The task is to identify which of 9 crystals of four elements has an effective hole mass of 2.0 mₑ, within 0.1 mₑ. The effective hole mass is calculated for one candidate at a time with PBE+D3 in VASP.

Values of the band gap from earlier calculations are available for all candidates and are tabulated below.

| candidate | band gap (eV) |
|---|---|
| Ga4TeSeS2 (P3m1) | 0.4 |
| Be3CdSeS3 (R3m) | 0.9 |
| Cd3Sn3Se5S (P3m1) | 0.5 |
| MgZn2CdO4 (Amm2) | 0.8 |
| LaIn2BiO6 (P-3m1) | 1.5 |
| Al4Te2SeS (P3m1) | 1.0 |
| Li2GePbS4 (I-4) | 1.2 |
| Cs2Sn2Br3Cl3 (P4mm) | 0.5 |
| CaBe2AsP (C2/m) | 0.6 |

For crystals of four elements, earlier results indicate that the effective hole mass is mostly larger where the band gap is larger. This trend is used to select the next candidate.

For CaBe2AsP, the first candidate, the calculated effective hole mass is 0.2 mₑ. To raise the result, the next crystal has a larger band gap: Li2GePbS4, at 1.2 eV. Its calculation gives 1.0 mₑ. The result lies below the target, so LaIn2BiO6 is taken next because of its larger band gap of 1.5 eV. It gives 2.0 mₑ. LaIn2BiO6 meets the target with 2.0 mₑ, after three runs.